Which of the crystals that contain aluminium has the wanted net spin moment per atom

Which of 10 crystals that contain aluminium has a net spin moment per atom of 1.9 μB, within 0.1 μB? The net spin moment per atom is calculated with WC in SIESTA 5.4.2, one candidate at a time. Structures used here come from an earlier relaxation with PBEsol.

From earlier calculations, the density of states near the Fermi level is known for every candidate:

```
candidate   structure  DOS within 0.2 eV of the Fermi level (states/eV per atom)
MnAlFeAs         P2_1                                                        0.6
VAlCo2        Heusler                                                        0.5
AlFe3           Fm-3m                                                        0.8
AlNi3      Cu3Au type                                                        0.9
La2AlFeO6      P4/mmm                                                        0.3
CrAlCo2       Heusler                                                        1.0
La2AlRuO6       Fm-3m                                                        0.4
La2AlFeO6       Fm-3m                                                        0.6
La2AlRuO6      P4/mmm                                                        0.4
AlFe7          I4/mmm                                                        1.0
```

Among crystals that contain aluminium, a higher density of states near the Fermi level has mostly gone with a larger net spin moment per atom in earlier results. The search uses this as a guide. VAlCo2 is the first candidate. Its net spin moment per atom is 0.5 μB. Since the result is too low, AlFe7 is chosen for its higher density of states near the Fermi level (1.0 states/eV per atom). It gives 1.9 μB. This matches the target of 1.9 μB within the tolerance, and after two runs the crystal sought has been found.